This section describes how I searched 11 crystals that contain scandium for a formation energy of -2.265 eV/atom (within 0.100 eV/atom), computing the formation energy for each candidate in turn with LDA in VASP.

The table below gives the known mean atomic mass for every candidate.

```
candidate  structure  mean atomic mass (u)
La2ScNb         Pmm2                103.92
Sc3TiN4        Pm-3m                 29.85
ScTaV2Re2       Imm2                116.70
YScN2           P3m1                 40.47
ScNbO4          P2/c                 33.64
Sc2GaN3         C2/m                 33.61
Y2ScGaN4          Pm                 43.56
Sc6InN7         Immm                 34.47
Ba2ScSbS6      Fm-3m                 63.37
YScGaN3         P3m1                 40.93
ScAlMgO4        Imma                 22.89
```

To choose among the candidates, I relied on earlier results for crystals that contain scandium: in these, the formation energy is mostly higher where the mean atomic mass is higher.

The first candidate is ScAlMgO4, whose formation energy comes out as -3.499 eV/atom. Since the result falls short of the target, the next candidate has a higher mean atomic mass. I took Ba2ScSbS6 (63.37 u) and obtained -1.420 eV/atom. Linearly, the last two results suggest a mean atomic mass of roughly 46.92 u. The nearest remaining candidate, Y2ScGaN4 (43.56 u), gives -1.519 eV/atom. To bring the result down, I turned to Sc3TiN4, which has a lower mean atomic mass of 29.85 u. Its result is -2.282 eV/atom. That is within the tolerance of the target, and I stopped the search at this crystal.